Aim: among 11 films with (11-20) faces, find one with an ionisation energy of 5.357 eV (tolerance 0.060 eV). Each candidate is calculated in turn with PBEsol, using Quantum ESPRESSO.

Previously calculated band gap per candidate:

| candidate | crystal structure | film | band gap (eV) |
|---|---|---|---|
| MgSiN2(11-20) | R3m | 4.6 Å | 1.3 |
| BaTaSbO6(11-20) | P312 | 10.7 Å | 2.6 |
| Na5BrCl4(11-20) | R-3m | 8.0 Å | 4.1 |
| InCuTeS(11-20) | R3m | 4.2 Å | 1.1 |
| GaIn4As3P2(11-20) | R3m | 6.3 Å | 0.4 |
| Ga2AsN(11-20) | P3m1 | 3.6 Å | 2.0 |
| Zn4CdSeS4(11-20) | R3m | 5.8 Å | 2.1 |
| Ba2SO(11-20) | R-3m | 6.2 Å | 1.6 |
| MgHgTeSe(11-20) | R3m | 11.1 Å | 1.0 |
| AlGa4Sb5(11-20) | R3m | 8.7 Å | 0.6 |
| Pb5Te4Se(11-20) | R-3m | 9.0 Å | 0.8 |

Guide for the search: among films with (11-20) faces, the band gap and the ionisation energy have mostly risen together in earlier results, a larger band gap going with a higher ionisation energy.

Run 1: Ba2SO(11-20), with an ionisation energy of 3.608 eV. That is below the target. Moved to a larger band gap with Na5BrCl4(11-20), at 4.1 eV. Result: 6.109 eV. Going to a smaller band gap because the value is too high: BaTaSbO6(11-20), band gap 2.6 eV, result 7.225 eV. The result for BaTaSbO6(11-20) runs counter to the rule and away from the target, which shows the band gap is not all that matters. The search goes on. Since the last result is too high, tried Ga2AsN(11-20) (a smaller band gap, 2.0 eV) and got 5.320 eV. Match found: this is the crystal that was looked for. Search closed.